### Target electron affinity within films that contain fluorine

Using PBE in SIESTA, candidates from 8 films that contain fluorine are calculated one after another until one has an electron affinity of 1.931 eV, within 0.200 eV. Structures were relaxed beforehand with PBEsol. The band gap of each candidate, known from earlier calculations:

| candidate | crystal structure | film | band gap (eV) |
|---|---|---|---|
| MgZnHF3(110) | Cmcm | 4.5 Å | 6.3 |
| Li2HfF6(10-10) | P-31m | 12.9 Å | 7.6 |
| AlFeF5(100) | Immm | 3.6 Å | 0.5 |
| SnF2(001) | P2_12_12_1 | 12.4 Å | 3.5 |
| Si3F(111) | – | 9 Å, H-capped, F at the surface | 0.9 |
| NaMgF3(100) | Pnma | 8.2 Å | 5.9 |
| Cs2PdF6(110) | Fm-3m | 9.5 Å | 2.0 |
| Cs2NiF6(110) | Fm-3m | 6.2 Å | 1.7 |

Earlier results for films that contain fluorine show that those with a larger band gap mostly have a smaller electron affinity. This guides the choice here.

Calculated first, Cs2PdF6(110) has an electron affinity of 5.075 eV.

The result exceeds the target, so the search moves to a larger band gap: MgZnHF3(110) (6.3 eV) yields 1.583 eV.

On a straight line through the last two points, the target lies near a band gap of 5.9 eV. NaMgF3(100) (5.9 eV) is nearest and yields 1.895 eV.

That matches the target of 1.931 eV, so this is the crystal sought. The search ends after three runs.